Which of the crystals that contain hafnium has the wanted minimum direct gap?

We search 8 crystals that contain hafnium for a minimum direct gap of 6.4 eV, within 0.2 eV, calculating one candidate at a time with HISS in the unnamed plane-wave code.

From earlier calculations, each candidate has the following mean nearest-neighbour distance:

| candidate | mean nearest-neighbour distance (Å) |
|---|---|
| HfZnN2 (P3m1) | 2.025 |
| Hf2SiGeO8 (I-4m2) | 1.744 |
| HfZn2SiO6 (R3) | 1.850 |
| HfMnIrGe (F-43m) | 2.663 |
| BaSrHf2O6 (Imm2) | 2.187 |
| HfGeO4 (I4_1/a) | 1.817 |
| MgHfN2 (P3m1) | 2.068 |
| HfCdN2 (P3m1) | 2.169 |

The choice follows a trend seen in earlier results for crystals that contain hafnium. Those with a larger mean nearest-neighbour distance mostly have a smaller minimum direct gap.

We begin the search with HfZnN2 and obtain 4.6 eV.

Since the value lies below the target, we move to a smaller mean nearest-neighbour distance and take HfGeO4, at 1.817 Å. It yields 7.5 eV.

Linear estimate: a mean nearest-neighbour distance of about 1.896 Å. Among the remaining crystals, HfZn2SiO6 (1.850 Å) comes nearest, and its result is 6.6 eV.

This is the crystal we are looking for, so the search stops here.